## The strain along [100] under uniaxial stress at which ZrHfSi2O8 (I-4m2) reaches a chosen minimum direct gap

The question is which strain along [100] under uniaxial stress gives ZrHfSi2O8 (I-4m2) a minimum direct gap of 7.449 eV, to within 0.006 eV, and it is answered by HSE06@PBE calculations in GPAW. Before these calculations, the structures were relaxed with PBEsol, which is not the method used for the values themselves. Here the available settings are -2.4, -1.6, -0.8 and 0 %, and results exist for no others.

At 0 %, the first run gives a value of 7.416 eV. We started at one end of the available settings, and the value there is too low. Only the settings on the opposite side can help, so the next run uses -0.8 % and yields 7.451 eV. With this result inside the tolerance, the search is finished.